# Adjusting the pressure to set the mean nearest-neighbour distance of ZnGeN2 (P-6m2)

The aim was to find the pressure that brings the mean nearest-neighbour distance of ZnGeN2 (P-6m2) to 1.8516 Å, within a tolerance of 0.0020 Å, on the basis of PBE+D3(BJ) calculations carried out in Quantum ESPRESSO. Runs can be carried out only at 0, 4, 8 and 12 GPa, with no intermediate settings.

We began at 4 GPa, which yields 1.8637 Å. With the current value too high, the choice of the next setting follows from the fact that pressure usually brings the atoms closer together. Accordingly, 8 GPa is calculated next and yields 1.8521 Å. This agrees with the target of 1.8516 Å within the tolerance, and the search therefore ends here.